Using the unnamed code and PBEsol, we search for the biaxial strain in the (11-20) plane at which Ga2AsP (R3m) reaches a strain normal to the plane of 0.705 % within 0.090 %. Calculations are available only at the following settings: -1.5, -0.75, +0.75 and +1.5 %.

A first calculation at +1.5 % returns −0.757 %. So far the result is too low. We know that a crystal that is stretched in a plane usually gets thinner across it. Following that, the next run uses −0.75 % and yields 0.425 %. Drawing a straight line through the last two points gives an estimate of about −1.28 %. We run the nearest setting, −1.5 %, and get 0.884 %. Both neighbours, −1.5 % and −0.75 %, miss the target of 0.705 %, although it lies between their results. The nearer is −1.5 %, with 0.884 %. By linear interpolation, the target would be met at about −1.21 %.